Which of 10 crystals that contain strontium has an elastic constant C33 of 34 GPa, within 4 GPa? The elastic constant C33 is calculated with PET-OMAD-S in UPET, one candidate at a time. The candidates and their volumes per atom, as obtained in earlier calculations:

| candidate | volume per atom (Å³) |
|---|---|
| SrAlSnH (P3m1) | 21.4 |
| Sr2CaSe3 (P-3m1) | 28.2 |
| SrAg2Si2 (I4/mmm) | 19.5 |
| SrAuO2 (P4/mmm) | 14.8 |
| BaSrHf2O6 (P4/mmm) | 14.0 |
| SrPd2Si2 (I4/mmm) | 18.1 |
| NaSrP (P-62m) | 24.7 |
| Sr5Br8Cl2 (P4/n) | 29.8 |
| SrAlGeH (P3m1) | 18.7 |
| BaSrPI (R3m) | 36.0 |

In earlier results for crystals that contain strontium, volumes per atom and elastic constants C33 mostly move in opposite directions: a larger volume per atom, a lower elastic constant C33. The selection follows this trend.

We start with SrAlSnH and obtain 45 GPa.

The result is above the target. We move to a larger volume per atom and take NaSrP (24.7 Å³), which gives 83 GPa.

The result for NaSrP moved away from the target, against the rule of thumb, so the volume per atom is not all that matters. Since that is too high, Sr2CaSe3, with a larger volume per atom of 28.2 Å³, is next. Result: 73 GPa.

Since that is too high, Sr5Br8Cl2, with a larger volume per atom of 29.8 Å³, is next. Result: 36 GPa.

It meets the target 34 GPa, and the search ends with this crystal.